Which of 10 crystals that contain copper has a maximum atomic spin moment of 2.93 μB, within 0.20 μB? To find out, we calculate the maximum atomic spin moment for one candidate after another with PBE+U in VASP 6.6.1. For each candidate, the volume per atom is known from earlier work, and the table below summarises it.

```
candidate	structure	volume per atom (Å³)
EuCuC4	I4/mmm	13.81
GdCu9Sn4	I4/mcm	16.66
LaEuMgCu11	Pmc2_1	15.95
CrCuF5	Pnma	13.67
Hf2MnCu2F14	P1	13.80
SrVCuF7	C2	13.28
Cr9Cu3O16	C2	10.87
BaMnCuF6	P-31c	16.52
Na4VCuO5	Cmcm	13.04
MnCu2GeO4	Pc	14.17
```

Earlier results for crystals that contain copper show that those with a larger volume per atom mostly have a larger maximum atomic spin moment, and this guides which candidate to try next. The first candidate is LaEuMgCu11, and its maximum atomic spin moment comes out as 6.70 μB. Because the result is too high, we choose Na4VCuO5 next, whose volume per atom of 13.04 Å³ is smaller. Its value is 1.01 μB. Drawing a straight line through the two latest results suggests a volume per atom of roughly 14.02 Å³. The closest remaining crystal is MnCu2GeO4, at 14.17 Å³, which yields 4.57 μB. From a straight line through the previous two points, the target should correspond to a volume per atom near 13.65 Å³. CrCuF5, with 13.67 Å³, is the closest candidate left and comes out at 2.96 μB. That does it: CrCuF5 comes out at 2.96 μB, within the tolerance of the target, after four runs altogether.